Finding the biaxial strain in the (100) plane that gives ZrNb7 (P2/m) a chosen density of states near the Fermi level

At which biaxial strain in the (100) plane does the density of states near the Fermi level of ZrNb7 (P2/m) come to 1.518 states/eV per atom, within 0.005 states/eV per atom? The following runs with PBE in CP2K 2026.2 settle this. All structures were first relaxed with PBEsol and then used as they were. Calculations are available only at the following settings: -2.25, -1.5, -0.75 and 0 %.

Our first setting is −1.5 %. The result is 1.493 states/eV per atom. The result lies below the target. A second run at 0 % is needed to find the direction, and it gives 1.544 states/eV per atom.

A straight line through the last two runs reaches the target at about −0.76 %. The nearest setting available is −0.75 %, which gives 1.521 states/eV per atom. Since this is close enough to 1.518 states/eV per atom, within the tolerance, no further runs are needed. The search took three runs in total.

The runs from this workflow are gathered in the table below, in the order of execution.

| strain (%) | DOS within 0.2 eV of the Fermi level (states/eV per atom) |
|---|---|
| −1.5 | 1.493 |
| 0 | 1.544 |
| −0.75 | 1.521 |